Setting the band gap of Cr4AlCuS8 (F-43m) by pressure

At what pressure does the band gap of Cr4AlCuS8 (F-43m) reach 1.04 eV, within 0.02 eV? Calculations with TASK in GPAW answer this. Before these calculations, each structure was relaxed with PBE. Calculations can be done for 0, 3, 6, 9 and 12 GPa and for no other setting.

The first run, at 0 GPa, gives 1.10 eV. The result is too high, and the first run sat at the edge of the range. So only one direction is left. Running 6 GPa gives 1.08 eV. The step helped but fell short. Continuing to 9 GPa gives 1.07 eV. The last step went the right way, but not far enough. We go further, to 12 GPa, and get 0.99 eV. Between 9 GPa and 12 GPa there is no further setting to try. Their results enclose 1.04 eV but lie outside the tolerance. 9 GPa comes closest, with 1.07 eV. Interpolating gives roughly 10.1 GPa.